**SiGe3 (P-4m2): setting the lattice parameter a by means of pressure**

The pressure is varied until the lattice parameter a of SiGe3 (P-4m2) equals 3.88 Å to within 0.01 Å. Each run is a calculation with PBEsol in GPAW. Runs can be carried out at 0, 2, 4, 6 and 8 GPa only.

An initial calculation at 0 GPa yields 3.98 Å. The present value is too high. As pressure usually shortens the lattice parameters, the appropriate next setting is 4 GPa. The calculation at this setting gives 3.92 Å. On a linear estimate from the last two runs, the target lies near 6.7 GPa. The closest setting available is 6 GPa, and the result there is 3.89 Å. This result is within the tolerance, and the search ends after three runs.